Target: a density of 4.73 g/cm³ (tolerance 0.01 g/cm³) for MgZn2O3 (Cm), to be reached by adjusting the biaxial strain in the (100) plane. Method rigid-ion Morse, code LAMMPS. Runs are possible at -1.2, 0, +1.2 and +2.4 % only.

The search begins at 0 %, which gives 4.77 g/cm³.

The result so far is too high, and stretching a crystal usually lowers its density. This points to +2.4 %. Result: 4.68 g/cm³.

A straight line through the last two runs reaches the target at about +1.1 %. The nearest available setting is +1.2 %, which gives 4.73 g/cm³.

At +1.2 %, the result is 4.73 g/cm³, which meets the target of 4.73 g/cm³. This took three runs.